At which pressure does the density of Ru (hcp) reach 12.09 g/cm³, within 0.02 g/cm³? Calculations with GFN1-xTB in tblite answer this. Runs can be made at 0, 3, 6 and 9 GPa only.

The first run is made at 6 GPa. The result is 12.24 g/cm³.

The last result was too high. In general, pressure raises the density. This led to 3 GPa as the next setting, with a result of 12.09 g/cm³. The value is within the tolerance of the target, so the search stopped.